For NaAg2SbS4 (I-42m), we search for the thickness of a film with (100) faces that gives a minimum direct gap of 1.345 eV, with a tolerance of 0.020 eV. The calculations use LDA in VASP. The settings we are able to run are 6.1, 9.1, 12.1 and 15.2 Å, and no others.

Starting at 9.1 Å, we obtain 1.220 eV. Too low so far. To see which way the value moves, we try 6.1 Å and get 1.338 eV. The result lies within the tolerance, which completes the search.